Finding the share of Te replaced by Se that gives GeSnTe2 (Cm) a set lattice parameter b

Find, with PBE in CP2K 2026.2, the share of Te replaced by Se that gives GeSnTe2 (Cm) a lattice parameter b of 4.1713 Å within 0.0100 Å. Only the settings 0, 25, 50, 75 and 100 % are available for runs.

The first run, at 0 %, gives 4.3677 Å. With the extreme setting the value is too high, which leaves settings on one side only. 50 % comes next and gives 4.2597 Å.

The last two runs, joined by a straight line, point to about 91 %. At 100 %, the closest available, the result is 4.1366 Å. A linear estimate puts the target at about 86 %, so 75 % is next and gives 4.1995 Å. The search ends without a match. The results for 75 % and 100 % enclose 4.1713 Å, yet both miss the tolerance, 75 % being closer with 4.1995 Å. A straight line gives about 86 %.